Search over pressure for a target density of Al2GaInN4 (I-4)

Runs with PBE+D3 in CP2K were carried out on Al2GaInN4 (I-4) to find the pressure that gives a density of 5.247 g/cm³, within 0.010 g/cm³. Only the settings 0, 2.5, 5, 7.5 and 10 GPa are available for the runs.

A first run was made at 0 GPa, giving 5.105 g/cm³. Because pressure raises the density, a value that is too low indicates on which side the next setting should lie. The run is therefore made with 2.5 GPa. It gives 5.177 g/cm³.

The linear estimate based on the last two runs is about 4.9 GPa. Since 5 GPa is the nearest available setting, it was chosen, giving 5.246 g/cm³. The value is accepted, since it falls within the tolerance of the target. The search ends after three runs.